Sought: the strain along [1-100] under uniaxial stress that gives ZrHfN2 (P-6m2) a uniaxial stress of -4.703 GPa, within 0.600 GPa. All runs were made with PET-OMat-S in UPET. No settings other than -1.6, -0.8, +0.8 and +1.6 % were considered in the calculations.

The first run, at -1.6 %, gives -6.482 GPa. The next run used -0.8 %, which gave -3.253 GPa. This setting was chosen on the side indicated by physics, since more stretching needs more tensile stress and the preceding value was too low. Between the neighbouring settings -1.6 % and -0.8 % the result passes through the target -4.703 GPa, but neither setting gives a value within the tolerance. A straight line through the two results meets the target at about -1.16 %. The closer setting is -0.8 %, with -3.253 GPa.